## Search for the strain along [100] under uniaxial stress that yields a target density in ZrHf3O8 (Amm2)

The strain along [100] under uniaxial stress at which the density of ZrHf3O8 (Amm2) reaches 9.516 g/cm³, within 0.005 g/cm³, is determined from PBEsol calculations performed with GPAW. The search was confined to the discrete settings -1.6, -0.8, 0, +0.8 and +1.6 %.

A value of 9.542 g/cm³ results from the initial calculation at 0 %.

The current value was too high. Given that stretching a crystal usually lowers its density, a run at +0.8 % was carried out, and 9.517 g/cm³ was found.

This result is within the tolerance, so the search was concluded.